Finding the right biaxial strain in the (001) plane for a chosen minimum direct gap in SnO2 (rutile)

At which biaxial strain in the (001) plane does the minimum direct gap of SnO2 (rutile) reach 1.004 eV, within 0.010 eV? Calculations with PBEsol in Quantum ESPRESSO 7.5 can answer this. Runs were possible at a fixed set of settings only. These were -3, -2, -1 and 0 %.

At -2 %, the calculation gives 1.102 eV. The result is above the target. We need a second point to learn the direction. At -1 %, we get 1.007 eV. That is within the tolerance, and the search ends.